**Picking one of the crystals that contain tungsten by its mean nearest-neighbour distance**

This search covers 12 crystals that contain tungsten. The target is a mean nearest-neighbour distance of 2.409 Å, within 0.030 Å. We run LDA in SIESTA 5.4.2 for one candidate at a time.

The table below lists the known mean atomic mass of each candidate.

```
candidate  structure  mean atomic mass (u)
WSiGe2O8        Immm                 40.43
WMoO6           Cmcm                 46.97
WS3        ReO3 type                 70.00
WN           WC type                 98.92
W2Ge           P-31m                146.77
NbW3SeS7          Pm                 78.98
PtW2        fluorite                187.59
HfV2WSi4          Pm                 72.07
ReWO6         P4/mmm                 58.26
VWN2           P-3m1                 65.70
ZrNb2WSe8       Imm2                 91.05
WMo2           P-3m1                125.25
```

Earlier results for crystals that contain tungsten show a pattern. Those with a higher mean atomic mass mostly have a larger mean nearest-neighbour distance. This guides our choice.

The search begins with PtW2, which gives 2.592 Å.

This is too high. So we pick a crystal with a lower mean atomic mass: W2Ge, with 146.77 u. It gives 2.454 Å.

We draw a straight line through the last two results. It points to a mean atomic mass of about 133.46 u. The closest remaining crystal is WMo2 (125.25 u). Its result is 2.705 Å.

The result for WMo2 moved away from the target. This goes against the rule of thumb. So the mean atomic mass is not all that counts. We continue the search. To bring the value down, a candidate with a lower mean atomic mass is taken: NbW3SeS7, at 78.98 u. The result is 2.409 Å.

This matches the target of 2.409 Å. The search ends here.